We want to know at what biaxial strain in its plane the minimum direct gap of WS2 (single layer) comes to 1.74 eV, give or take 0.01 eV. To find out, we run PBE in ABINIT. You can pick from -1, -0.5, 0, +0.5 and +1 %, and no other settings are possible for the runs.

Starting at 0 %, we obtain 1.81 eV. Too high so far. To see which way the value moves, we try +0.5 % and get 1.74 eV. The result lies within the tolerance, which completes the search.